Which of the crystals that contain hafnium has the target density?

We look for a crystal with a density of 5.881 g/cm³, give or take 0.200 g/cm³, among 12 crystals that contain hafnium. The density is computed for one candidate after another, with MACE-MPA-0 in MACE 0.3.16. We already have the mean atomic mass for all candidates, as listed below.

| candidate | mean atomic mass (u) |
|---|---|
| HfSi2GeO8 (P222_1) | 36.27 |
| HfSiGeN4 (Pm) | 47.89 |
| Zr4Hf3N7 (C2/m) | 71.32 |
| Hf2TiGeO8 (P-42m) | 50.46 |
| HfPt7Si8 (Pm) | 110.55 |
| Zr2HfN3 (I4/mmm) | 67.16 |
| ZrHf4GeO12 (I222) | 59.43 |
| HfTiO4 (Pnc2) | 48.39 |
| Zr3HfS8 (I-42m) | 59.05 |
| Ba3HfTi2O9 (Cmm2) | 55.35 |
| Hf4Al6AgAu (C2/m) | 98.39 |
| BaSrHfRuO6 (F-43m) | 60.05 |

In earlier results for crystals that contain hafnium, the ones whose mean atomic mass is higher mostly have a density that is higher, so the mean atomic mass is a useful guide here. To start, we calculate Hf2TiGeO8 and get 7.985 g/cm³. Being too high, this points towards a lower mean atomic mass. The candidate HfSiGeN4, with a mean atomic mass of 47.89 u, gives 6.001 g/cm³. That matches the target of 5.881 g/cm³, and the search ends after two runs.